Among 16 crystals of space group R-3m, which has a density of 6.83 g/cm³, within 0.20 g/cm³? To find out, we calculated the density of one candidate at a time with LDA in CP2K 2026.2.

Before the search, the mean atomic mass of each candidate was already available. It is listed below.

| candidate | mean atomic mass (u) |
|---|---|
| InPb | 161 |
| Bi2Se2S | 122 |
| Cd2TeS | 96 |
| RbLaO2 | 64 |
| GaAlSb2 | 85 |
| Bi2Se3 | 131 |
| V3BiSb | 97 |
| Zn2TeSe | 84 |
| Mg7Te6Se | 72 |
| Ca2PI | 60 |
| CdPbSe2 | 119 |
| Sn2SeS3 | 69 |
| AlCd | 70 |
| GaInSb2 | 107 |
| KBiS2 | 78 |
| KYTe2 | 96 |

Earlier results for crystals of space group R-3m show that those with a higher mean atomic mass mostly have a higher density. We use this to guide the choice of candidates.

Starting with AlCd, we obtain a density of 6.23 g/cm³.

Since the result is too low, we moved to a higher mean atomic mass and calculated KBiS2 (78 u), obtaining 5.03 g/cm³.

For KBiS2, the value moved away from the target instead of toward it. Clearly the mean atomic mass is not the only factor, but the search goes on. Since the result is too low, we moved to a higher mean atomic mass and calculated V3BiSb (97 u), obtaining 9.20 g/cm³.

Fitting a straight line to the last two results gives a mean atomic mass of about 86 u for the target. The next candidate is GaAlSb2 (85 u), the nearest one remaining, which gives 6.20 g/cm³.

The result falls short of the target, which points to a crystal with a higher mean atomic mass. For Cd2TeS, with 96 u, the value is 6.95 g/cm³.

This crystal therefore meets the requirement, and no further candidates need to be calculated.